This section follows a search through 11 films that contain magnesium for an electron affinity of 4.02 eV, with a tolerance of 0.05 eV, where each candidate was calculated in turn with PBEsol in GPAW.

The following table gathers the band gap of the candidates, taken from earlier calculations.

```
candidate         crystal structure                     film  band gap (eV)
Mg2AsI(11-20)                   R3m                   11.0 Å           1.21
Mg2Zn3Te5(100)                 Imm2                    8.8 Å           2.10
MgZn2HgS4(11-20)               P3m1                    5.9 Å           2.22
CaMgTe2(11-20)                 P3m1                    7.1 Å           2.44
MgGeN2(11-20)                  P3m1                    6.4 Å           1.06
MgCdSnO4(010)                     –  10 Å, Mg at the surface           1.35
MgSnO3(0001)                    R-3                   14.1 Å           2.94
MgTe(10-10)                  P6_3mc                    7.9 Å           2.06
Mg5ZnO6(100)                   C2/m                    6.3 Å           3.04
MgZnTe2(11-20)                  R3m                    6.6 Å           1.81
MgCdSe2(100)                 Pmn2_1                    8.5 Å           2.00
```

For films that contain magnesium, previous results indicate that the electron affinity is mostly smaller when the band gap is larger, and the search made use of this.

1. Mg2AsI(11-20) is taken first, and its electron affinity comes to 3.75 eV.
2. As the result falls short of the target, MgGeN2(11-20), with a smaller band gap of 1.06 eV, is calculated next and gives 4.04 eV.

The value is close enough to 4.02 eV to identify this crystal as the one sought, after two runs.